The formation energy as a search criterion across crystals that contain yttrium

This search covers 13 crystals that contain yttrium. We seek a formation energy of −0.431 eV/atom within 0.100 eV/atom. Each candidate is calculated in turn with PBEsol in VASP.

The mean atomic mass is known for every candidate. It is listed below.

| candidate | mean atomic mass (u) |
|---|---|
| YVCu2Si4 (P4mm) | 47.4 |
| YSc3Al3N7 (R3m) | 28.8 |
| YCo3Ir2 (P6/mmm) | 108.4 |
| YScAl2O6 (P4/mmm) | 28.4 |
| Y4Se3S (Pm-3m) | 78.1 |
| Y3TiO6 (P-62m) | 41.1 |
| Y2AsN (P3m1) | 66.7 |
| LaYRu6B4 (P6/mmm) | 73.1 |
| YAlInP3 (I4mm) | 53.9 |
| YScF6 (Fm-3m) | 31.0 |
| ErYV2O8 (I-4) | 40.5 |
| YGa3Cu4O8 (C2/m) | 42.5 |
| YTi2AgO6 (Pmn2_1) | 38.9 |

Earlier results for crystals that contain yttrium show that a higher mean atomic mass mostly goes with a higher formation energy. This guides the choice.

A first calculation, for YSc3Al3N7, gives −1.632 eV/atom. Since this is too low, a crystal with a higher mean atomic mass is taken next: YVCu2Si4, with a mean atomic mass of 47.4 u, which gives −0.401 eV/atom. The tolerance is met. The search is complete after two runs.